**Screening crystals of space group Pm that contain sulfur for a chosen band gap**

We seek a crystal among 14 crystals of space group Pm that contain sulfur with a band gap of 0.378 eV, within 0.070 eV. The band gap is computed for one candidate at a time. The calculations use PBEsol in Quantum ESPRESSO 7.5.

For every candidate, the mean atomic mass is already known. It is listed below.

```
candidate      mean atomic mass (u)
ZnCd3Se2S2                     78.1
Ga4Tl4TeSe2S5                  96.4
Ge2SeSO6                       35.2
Cs2S3N2O3                      43.8
Mg4TeSe2S                      51.9
Al2GaInS6                      43.1
K2S2ClO4F                      26.1
Rb2S3N2O3                      34.3
Zn5HgS6                        60.0
In4TeSeS2                      91.2
K2S3N2O3                       25.0
Hg4Te2SeS                     146.1
Zn3Cd2HgS6                     67.8
Li4Cd2GeSnS8                   43.8
```

We limit the rule to crystals of space group Pm that contain sulfur. For these, earlier results show that a higher mean atomic mass mostly means a smaller band gap. The next candidate is chosen accordingly.

Hg4Te2SeS is calculated first. Its band gap is 0.000 eV. This is too low. So a crystal with a lower mean atomic mass comes next. That is Ga4Tl4TeSe2S5, with a mean atomic mass of 96.4 u. It gives 0.357 eV. That is the crystal we wanted. The search took two runs.